# Finding the strain along [100] under uniaxial stress that gives Al2GaAs3 (Imm2) the right minimum direct gap

To settle which strain along [100] under uniaxial stress yields a minimum direct gap of 1.303 eV for Al2GaAs3 (Imm2), within 0.006 eV, a series of PBEsol calculations was run in VASP 6.6.1. Because runs can only be performed at -3.6, -2.4, -1.2 and 0 %, the question comes down to choosing among these settings.

To begin with, a run at −3.6 % gives 1.241 eV. Since the opening run was already at an extreme setting and fell short, the search could only move in one direction from there. It turned next to −1.2 %, which yields 1.345 eV. A linear estimate from the last two runs points to roughly −2.2 %, so the next run uses the nearest available setting, −2.4 %, and yields 1.303 eV. This result is close enough to the target of 1.303 eV, and the search stops.